This search looks for a crystal with a longitudinal speed of sound of 3.901 km/s, within 0.040 km/s, among 9 crystals that contain tellurium. Each candidate is calculated separately with AM05 as implemented in VASP 6.6.1.

The table below gives the known mean atomic mass of every candidate.

```
candidate           mean atomic mass (u)
HgTe (zinc blende)                 164.1
SnTe (rock salt)                   123.2
Zn3Te2Se (P3m1)                     88.4
CdTe (zinc blende)                 120.0
SrMgTe2 (P4/mmm)                    91.8
CdHg3Te4 (P-43m)                   153.1
Be4Te3O (P-43m)                     54.4
AlAgTe2 (P3m1)                      97.5
Zn3CdTe4 (P-43m)                   102.4
```

Among crystals that contain tellurium, a higher mean atomic mass has in earlier results mostly gone with a lower longitudinal speed of sound, and the choice is made accordingly. The first candidate is AlAgTe2, with a calculated longitudinal speed of sound of 3.571 km/s. As the result lies below the target, Zn3Te2Se is chosen next for its lower mean atomic mass of 88.4 u. It yields 3.908 km/s. The result agrees with the target of 3.901 km/s within the tolerance, and this crystal is therefore the one that was sought.